There are 12 candidates, all of them crystals of space group R3m that contain lead. We want one with a maximum zone-centre phonon frequency without LO shift of 501.4 cm⁻¹, accurate to 20.0 cm⁻¹. The calculations use r2SCAN, run in the unnamed plane-wave code.

Before starting, we collect the mean nearest-neighbour distance of each candidate. These results come from earlier calculations and appear in the table below.

```
candidate,mean nearest-neighbour distance (Å)
ZnPbTeSe,2.648
SnPb3Te2Se2,3.098
SnPbO3,2.113
CdSnPb2Se4,2.980
HgPbTe2,2.921
MgPbTeSe,2.939
Si3Ge4Pb,2.433
Ge11Pb3,2.531
HfPbO3,2.109
CdPbTeSe,2.985
MgPb3Te2Se2,3.037
Si7Pb,2.384
```

Earlier results for crystals of space group R3m that contain lead show a trend. Those with a larger mean nearest-neighbour distance mostly have a lower maximum zone-centre phonon frequency without LO shift. We use this to guide the choice. The search begins with CdSnPb2Se4, which gives 159.6 cm⁻¹. The result falls short of the target. The next candidate should have a smaller mean nearest-neighbour distance. We take Si7Pb, whose mean nearest-neighbour distance is 2.384 Å, and obtain 490.9 cm⁻¹. This is within the tolerance. So this crystal is the one we were looking for.